Finding the thickness of a film with (110) faces at which LiPS3 (C2/m) attains a chosen electron affinity

The aim here is to find at which thickness of a film with (110) faces the electron affinity of LiPS3 (C2/m) comes to 4.453 eV, within 0.008 eV. I answer this with PBE calculations in VASP 6.6.1. Calculations can be carried out only at the following settings: 5.6, 11.3, 16.9 and 22.5 Å.

My first run used 22.5 Å and gave a value of 4.495 eV.

Starting from an extreme setting gave a value that was too high. With every remaining setting on one side, 11.3 Å was tried next, and the result was 4.350 eV.

I next ran at 16.9 Å, between 11.3 Å and 22.5 Å, whose results bracket the target. This gave 4.456 eV.

This is close enough to 4.453 eV to fall within the tolerance, so no further runs were needed.